# A search among crystals of space group Amm2 for a given effective hole mass

The target is an effective hole mass of 1.399 mₑ, within 0.040 mₑ. There are 10 crystals of space group Amm2 to choose from. Each is calculated in turn with SCAN in VASP 6.6.1. The structures used here were relaxed with r2SCAN before these calculations were made. Earlier calculations report the minimum direct gap for all candidates. The values are collected in the following table.

```
candidate,minimum direct gap (eV)
KHf2BiO6,4.255
SnP2H5CI3,1.521
ZrSiGe2O6,3.483
ZrHfSi2O8,3.748
ZrTiGe2O6,2.784
KScHf2O6,4.128
SnH5CI3N2,0.944
KYHf2O6,4.937
ZrHfGe2O6,3.349
SnAs2H5CI3,1.375
```

For crystals of space group Amm2, earlier results link the minimum direct gap and the effective hole mass. A larger minimum direct gap mostly means a larger effective hole mass. The choice of candidates follows this rule.

1. We start with KHf2BiO6, which gives 1.769 mₑ.
2. This is too high, so the next candidate has a smaller minimum direct gap: ZrHfGe2O6, with 3.349 eV. It gives 0.805 mₑ.
3. A straight line through the last two points suggests a minimum direct gap of about 3.907 eV. The candidate left that comes nearest is ZrHfSi2O8, with 3.748 eV. It gives 1.485 mₑ.
4. The last two results, on a straight line, put the target near 3.698 eV in minimum direct gap. The nearest remaining candidate, ZrSiGe2O6 (3.483 eV), gives 0.879 mₑ.

This search closes without a result. The target is 1.399 mₑ. The results so far place the wanted minimum direct gap between 3.483 eV and 3.748 eV. No untried candidate has a value there. The best result was 1.485 mₑ, for ZrHfSi2O8.